### Search over biaxial strain in the (100) plane for a target volume per atom in CoNiSiGe (P2_1)

The task was to find the biaxial strain in the (100) plane at which the volume per atom of CoNiSiGe (P2_1) reached 11.39 Å³, within 0.01 Å³. This was determined with PBEsol calculations in VASP. Runs were possible only at -1.5, -1, -0.5 and 0 %.

The starting point was 0 %. The result was 11.55 Å³. It was known that stretching a crystal usually gives it more volume. As the current value was too high, the search moved to -1 %, which gave 11.44 Å³. By linear estimate from the two latest runs, the target lay near -1.45 %. The next run used -1.5 % and gave 11.39 Å³. The tolerance was met, and the search ended here.